For Zr2Si (I4/mcm), the question is which thickness of a film with (101) faces gives a density of states near the Fermi level of 0.864 states/eV per atom within 0.010 states/eV per atom. Each run is a vdW-DF-cx calculation in SIESTA. Structures used here come from an earlier relaxation with PBEsol. The answer is limited to the computed settings, which are 4.1, 6.2, 8.2 and 10.3 Å.

Starting at 4.1 Å, the run gives 1.045 states/eV per atom. Because the first run, at the end of the range, gave too high a value, all remaining candidates lie on one side. The next is 6.2 Å, with a result of 1.024 states/eV per atom. The change was in the right direction but too small. A run further on, at 8.2 Å, gives 0.860 states/eV per atom. With this run the target of 0.864 states/eV per atom is reached within the tolerance, after three runs in all.